Search over strain along [010] under uniaxial stress for the mean nearest-neighbour distance of IrWO4 (Cmmm)

The strain along [010] under uniaxial stress giving IrWO4 (Cmmm) a mean nearest-neighbour distance of 1.9499 Å (within 0.0006 Å) is sought. Each run uses LDA in VASP. Runs are available only at -2.4, -1.6, -0.8 and 0 %.

First run at 0 % gives 1.9584 Å.
The result is too high, and stretching a crystal usually moves its atoms apart. That points to -0.8 %, which was run next and gives 1.9540 Å.
A line through the last two results gives about -1.55 %. Nearest setting is -1.6 %, result 1.9500 Å.
That meets the tolerance. No further runs needed.